Question: at which thickness of a film with (010) faces does the maximum atomic spin moment of TiTaO4 (Cmmm) reach 0.53 μB, within 0.01 μB? Answered by calculations with PBE in GPAW. Given: calculations can be carried out at 3.4, 6.8, 10.2 and 13.6 Å and at no intermediate or further setting.

First result, at 6.8 Å, is 0.66 μB. Since the value is too high and one run cannot show the direction, the next run is at 10.2 Å. It gives 0.53 μB. That meets the target of 0.53 μB within the tolerance, so no further run is needed.